### A search of films that contain gallium for a chosen band gap

A band gap of 1.554 eV, within 0.070 eV, is sought among 12 films that contain gallium. The band gap of each candidate is obtained separately from a PBEsol calculation in the unnamed code. For each candidate the mean nearest-neighbour distance is already known from earlier calculations, and these values are collected in the following table.

| candidate | crystal structure | film | mean nearest-neighbour distance (Å) |
|---|---|---|---|
| Ti2Ga(10-10) | P6_3/mmc | 11.6 Å | 2.5899 |
| GaInAsP(010) | Cm | 8.1 Å | 2.4190 |
| MnGaCo2(110) | Heusler | 6.0 Å | 2.3846 |
| GaIn3As4(010) | Cm | 6.3 Å | 2.5424 |
| GaMo4S8(001) | F-43m | 14.5 Å | 2.3087 |
| CaGaIn(10-10) | – | 8 Å, In at the surface | 2.9009 |
| GaInBiAs(11-20) | R3m | 13.2 Å | 2.5617 |
| ZnGaAgSe3(010) | Cm | 4.0 Å | 2.3814 |
| AlGa2SbAs2(11-20) | P3m1 | 10.3 Å | 2.4727 |
| GdMgGa(10-10) | P-62m | 18.8 Å | 2.8728 |
| ScGa2InN4(11-20) | P3m1 | 6.7 Å | 1.9449 |
| Al5GaN6(10-10) | P31m | 14.1 Å | 1.8643 |

For films that contain gallium, earlier calculations indicate that where the mean nearest-neighbour distance is larger, the band gap is mostly smaller. This trend steers the search.

First to be calculated is GaInBiAs(11-20), which comes out at 0.278 eV.

As the result is too low, the search moves to a smaller mean nearest-neighbour distance and takes GaMo4S8(001) (2.3087 Å), which comes out at 0.000 eV.

With GaMo4S8(001) the value went the wrong way, despite what the mean nearest-neighbour distance suggested, so more than the mean nearest-neighbour distance is at work here. Further candidates follow. As the result is too low, the search moves to a smaller mean nearest-neighbour distance and takes Al5GaN6(10-10) (1.8643 Å), which comes out at 2.952 eV.

The value is too high, which points to a larger mean nearest-neighbour distance. The next choice, ScGa2InN4(11-20) at 1.9449 Å, yields 1.512 eV.

This result lies within the tolerance, and the crystal is the one sought.